This search determines which of 12 crystals of space group Pm-3m reaches a minimum optical phonon frequency of 77 cm⁻¹ within 4 cm⁻¹. The minimum optical phonon frequency is obtained with PBEsol in the unnamed plane-wave code, for one candidate per run. The mean atomic mass of each candidate is already known and is listed below.

```
candidate  mean atomic mass (u)
ZrV3C4                       37
Hf3TaC4                      96
Sr3ZnO                       69
Sr3MgO                       61
CaCd3O4                      55
Ca3MgO                       32
Sc3AgN                       51
La4O                        114
V3CdN                        56
Ti3CdN                       54
Ba3MgO                       90
Ca3GaO                       41
```

For crystals of space group Pm-3m, earlier results indicate that mean atomic mass and minimum optical phonon frequency mostly move in opposite directions: a higher mean atomic mass goes with a lower minimum optical phonon frequency. This relation is used to select candidates.

Candidate 1: V3CdN. Calculated minimum optical phonon frequency: 147 cm⁻¹. The value is too high. Hf3TaC4, with its higher mean atomic mass of 96 u, is calculated next and yields 153 cm⁻¹. The result for Hf3TaC4 moved away from the target, contrary to the rule of thumb. Mean atomic mass therefore does not determine the outcome alone. The search continues. Since the value exceeds the target, the search moves to a higher mean atomic mass. La4O, at 114 u, gives 76 cm⁻¹. This is the crystal that was looked for. No further candidates are examined.